Finding the biaxial strain in the (001) plane that gives NbWMo2 (P2/m) a chosen strain normal to the plane

At which biaxial strain in the (001) plane does the strain normal to the plane of NbWMo2 (P2/m) come to 2.19 %? The tolerance is 0.20 %. To answer this, I ran PET-OMat-S calculations in UPET. The calculations can only be done at -2, -1, +1 and +2 %.

The first run, at +1 %, gives -1.02 %. So far the result is too low. Since a crystal that is stretched in a plane usually gets thinner across it, the next setting should be -2 %. The run with -2 % gives 2.27 %. This result is within the tolerance of the target. The search ends here.